## Choice of a crystal among phosphorus-doped crystals by substitution energy

Of 13 phosphorus-doped crystals, one is sought whose substitution energy comes to 4.20 eV, within 0.20 eV. Each candidate is calculated in turn with r2SCAN in VASP.

Earlier calculations give the change in volume per atom of each candidate:

```
candidate	crystal structure	defect	change in volume (%)
GaAgTe2	I-42d	P-doped, cell of 32 atoms	0.709
MgSiAs2	I-42d	P-doped, cell of 32 atoms	-0.758
TaN	NiAs type	P-doped, cell of 36 atoms	2.867
Si4Ge	Cm	P-doped, cell of 30 atoms	-0.781
ZrTi2C3	P-3m1	P-doped, cell of 24 atoms	3.787
Cd4Hg2Se5S	P3m1	P-doped, cell of 36 atoms	-0.759
Ca3CdO4	Cmmm	P-doped, cell of 32 atoms	4.835
TiSi4C5	Cm	P-doped, cell of 30 atoms	-0.694
AgBiTe2	R-3m	P-doped, cell of 28 atoms	-2.080
AlSb	zinc blende	P-doped, cell of 32 atoms	-2.261
Zn6TeSe3S2	Pm	P-doped, cell of 24 atoms	-1.360
Mg2Zn2Se3S	P3m1	P-doped, cell of 32 atoms	0.620
Zr2HfCN2	P-3m1	P-doped, cell of 24 atoms	3.477
```

The search is guided by a trend seen in earlier results for phosphorus-doped crystals: where the change in volume per atom is larger, the substitution energy is mostly higher as well.

Starting with P-doped Ca3CdO4, the result is 7.23 eV.

This is too high, so the next candidate has a smaller change in volume per atom: P-doped GaAgTe2, at 0.709 %. It gives 2.55 eV.

Drawing a straight line through the last two results gives a change in volume per atom of about 2.164 %. P-doped TaN, with 2.867 %, lies nearest and yields 4.18 eV.

The result lies within the tolerance, so this crystal is the one sought. The search took three runs.